This section searches 14 indium vacancies for a defect formation energy of 2.85 eV, with a tolerance of 0.08 eV. Each candidate is calculated in turn with PBE+D3(BJ) using VASP.

The following table reports the maximum shift of a host atom of each candidate from earlier calculations.

```
candidate,crystal structure,defect,max. shift of a host atom (Å)
In2SeS,P-6m2,"In vacancy (next to 1 In and 3 S), cell of 31 atoms",1.2
GaIn3Te2Se2,P3m1,"In vacancy (site 1 of 3), cell of 31 atoms",1.4
InSe,P-6m2,"In vacancy (site 2 of 2), cell of 31 atoms",1.4
In4TeSeS2,P3m1,"In vacancy (site 1 of 4), cell of 31 atoms",2.6
GaIn3Se3S,P3m1,"In vacancy (next to 1 In and 3 Se), cell of 31 atoms",1.2
In4Te2SeS,P3m1,"In vacancy (site 1 of 4), cell of 31 atoms",1.2
Ga2In2SeS3,P3m1,"In vacancy (next to 1 Ga and 3 S), cell of 31 atoms",1.7
Ga3InSe4,P3m1,"In vacancy, −1% biaxial strain in the (0001) plane, cell of 31 atoms",1.2
GaIn3Se2S2,R3m,"In vacancy (next to 1 Ga and 3 S), cell of 31 atoms",1.2
GaIn3Se4,P3m1,"In vacancy (site 3 of 3), cell of 31 atoms",1.3
InTe,P6_3/mmc,"In vacancy, cell of 31 atoms",1.3
LiInO2,P4/nmm,"In vacancy, +1.5% biaxial strain in the (001) plane, cell of 31 atoms",0.3
GaInS2,R3m,"In vacancy, cell of 27 atoms",1.5
GaIn3Te4,P3m1,"In vacancy (site 1 of 3), cell of 31 atoms",1.5
```

Among indium vacancies, a larger maximum shift of a host atom mostly goes with a smaller value of defect formation energy, according to earlier results. The search makes use of this.

1. Starting with the In vacancy in GaIn3Se4, the defect formation energy is found to be 2.54 eV.
2. Because the result is too low, the In vacancy in In2SeS is calculated next. Its maximum shift of a host atom of 1.2 Å is smaller, and it yields 2.92 eV.

This crystal matches the target 2.85 eV, so the search stops here after two runs.